Memo: mean nearest-neighbour distance requirement and candidate selection among crystals of space group Pm

Question: which of 12 crystals of space group Pm has a mean nearest-neighbour distance of 2.28 Å, within 0.03 Å? The mean nearest-neighbour distance is calculated for one candidate at a time with GFN1-xTB in tblite 0.8.0. Each candidate's mean atomic mass is available beforehand, as listed here.

```
candidate	mean atomic mass (u)
Ga7BAs8	68.6
SiGe2Sn	73.0
AlGaInP3	50.7
In4AsP3	78.4
ZrSi4GeN8	27.7
Al3Ga3As5N	56.6
Ge6SnC	70.8
AlGa5As6	68.8
Si5Ge3SnC3	42.8
GaIn3AsN3	66.4
Si3GeC4	25.6
Al2Ga3InAs4P2	61.6
```

Earlier results for crystals of space group Pm show that those with a higher mean atomic mass mostly have a larger mean nearest-neighbour distance. This guides the choice of candidates. The first candidate is Si5Ge3SnC3, and its mean nearest-neighbour distance comes out as 2.09 Å. Next, Al3Ga3As5N, picked for its higher mean atomic mass of 56.6 u because the last value was too low. It returns 2.29 Å. Since this crystal fits, the search stops after two runs.